Density of Cu4Cl2O (I4/mmm) as a function of pressure

The task is to determine the pressure at which the density of Cu4Cl2O (I4/mmm) reaches 5.945 g/cm³, within 0.030 g/cm³. This is addressed by calculations with PBEsol in VASP 6.6.1. Calculations are available only at the following settings: 0, 3, 6 and 9 GPa.

The starting point is 0 GPa. The result there is 5.636 g/cm³. At this stage the result is too low. It is known that pressure raises the density. The search therefore moves to 6 GPa, where the value is 6.043 g/cm³. The results at 0 GPa and 6 GPa lie on either side of the target. A run at 3 GPa, between them, gives 5.877 g/cm³. The target of 5.945 g/cm³ lies between the results for the neighbouring settings 3 GPa and 6 GPa, but neither result is within the tolerance. The closest is 3 GPa, with 5.877 g/cm³. A straight line between the two results reaches the target at about 4.2 GPa.

The following table records all runs described above, in chronological order.

| pressure (GPa) | density (g/cm³) |
|---|---|
| 0 | 5.636 |
| 6 | 6.043 |
| 3 | 5.877 |